## Which biaxial strain in the (111) plane gives SrTe (rock salt) the band gap we want?

At which biaxial strain in the (111) plane does the band gap of SrTe (rock salt) reach 2.26 eV, within 0.01 eV? I answer this with HSE06@PBE calculations in GPAW. The crystal structures come from an earlier relaxation with PBEsol. Keep in mind that the calculations cover just 0, +1.2, +2.4 and +3.6 %. Values in between were not computed.

The first calculation is at 0 %. It gives 2.39 eV. Because the first setting was already the last one available in its direction, a value that is too high leaves me with one side to search. I pick +2.4 % and obtain 2.30 eV.

The linear estimate from the last two runs is about +3.5 %. I use +3.6 %, the nearest available setting, which gives 2.26 eV. That is close enough to 2.26 eV, and the search ends.